A search among crystals of space group Fm-3m that contain antimony for a chosen band gap

Using PBE in VASP 6.6.1, I calculated the band gap for one candidate at a time, to find which of 10 crystals of space group Fm-3m that contain antimony reaches 0.7 eV within 0.1 eV.

For each candidate, the formation energy has been calculated previously and is given in the following table.

```
candidate  formation energy (eV/atom)
Ba2BiSbO6                     -2.0274
ScHg2SbO6                     -1.2706
Na2NbSbO6                     -2.0381
Li3Sb                         -0.6434
Ba2LaSbO6                     -2.6125
Ca2SbPO6                      -2.0442
Pt7Sb                         -0.1017
Ni3Sb                         -0.1110
Ba2TaSbO6                     -2.5349
Ba2GdSbO6                     -2.6469
```

The search was guided by a trend seen in earlier results for crystals of space group Fm-3m that contain antimony, namely that a higher formation energy mostly comes with a smaller band gap.

1. Starting with Pt7Sb, I obtained a band gap of 0.0 eV.
2. As the value was too low, I moved to Li3Sb, whose formation energy of -0.6434 eV/atom is lower. It gave 0.7 eV.

The search can stop here, as this crystal matches the target value, 0.7 eV.